## Adjusting the strain normal to the plane of CdMoTeO6 (P-42_1m) by biaxial strain in the (001) plane

For CdMoTeO6 (P-42_1m), the task is to locate the biaxial strain in the (001) plane that gives a strain normal to the plane of −0.9 %, with a tolerance of 0.2 %. The runs are done with rev-vdW-DF2 in VASP 6.6.1. Runs exist for -2.4, -1.2, +1.2 and +2.4 % and for no other settings, so the question has to be answered on this grid.

At −1.2 %, the starting point, the result is 0.9 %. As a crystal that is stretched in a plane usually gets thinner across it, and the present value is too high, the search moves towards +1.2 %. With this setting we obtain −0.8 %. The search ends here after two runs. At +1.2 % the value is −0.8 %, which meets the target.